The question is at which biaxial strain in the (001) plane the density of W2MoSi6 (C222) reaches 8.951 g/cm³, within 0.010 g/cm³. Calculations with PET-OMAD-S+D3(BJ) in UPET answer it. The set of accessible settings is limited to -1, -0.5, 0, +0.5 and +1 %.

Run 1: 0 %. Result: 9.060 g/cm³. The last result was too high. It follows from physics that stretching a crystal usually lowers its density. The search accordingly proceeds to +1 %. The run gives 8.944 g/cm³. This value is within the tolerance around the target of 8.951 g/cm³. The search is complete after two runs. Interpolating between the runs gives about +0.940 % for exactly 8.951 g/cm³.